**Looking through crystals of four elements for a given volume per atom**

Which of 13 crystals of four elements has a volume per atom of 18.889 Å³, within 0.800 Å³? To find out, the volume per atom is calculated with PBEsol+D3 in SIESTA 5.4.2 for one candidate at a time.

As a guide, the following table lists the known mean atomic mass of each candidate.

| candidate | mean atomic mass (u) |
|---|---|
| CsNaGeF6 (F-43m) | 38 |
| AlGaAg2O4 (P-3m1) | 47 |
| ZnCd4HgTe6 (Pm) | 123 |
| ZnHgTeSe (Pmm2) | 118 |
| CsLiSO4 (P6_3) | 34 |
| Cd5HgSeS5 (P31m) | 83 |
| AlGa3In2N6 (P31m) | 46 |
| RbMg2AsSe (I-4m2) | 58 |
| SiBPN4 (R3) | 18 |
| AlIn4SbP4 (Cm) | 73 |
| Ga6AsP4N (P1) | 53 |
| In4SbAsP2 (R3m) | 90 |
| Al2Ga2Se3S (P3m1) | 58 |

To guide the choice, we rely on earlier results for crystals of four elements: in these, a higher mean atomic mass is mostly found together with a larger volume per atom.

Starting with CsLiSO4, we obtain a volume per atom of 16.083 Å³. This is too low, so the next candidate should have a higher mean atomic mass. We take AlGa3In2N6, with a mean atomic mass of 46 u, and obtain 12.468 Å³. Here the rule of thumb fails, since AlGa3In2N6 lies further from the target than before. Other factors besides the mean atomic mass play a part, and the search continues. To raise the value, the next candidate is AlIn4SbP4, with a higher mean atomic mass, namely 73 u. Its result is 25.883 Å³. This is too high, so the next candidate should have a lower mean atomic mass. We take AlGaAg2O4, with a mean atomic mass of 47 u, and obtain 11.378 Å³. The result lies below the target, and we therefore turn to a crystal with a higher mean atomic mass: RbMg2AsSe, whose mean atomic mass is 58 u. It gives 31.610 Å³. Drawing a straight line through the last two results, we expect the target near a mean atomic mass of 51 u. The closest remaining candidate is Ga6AsP4N (53 u), which yields 18.799 Å³. Since the result falls within the tolerance, the search ends with this crystal.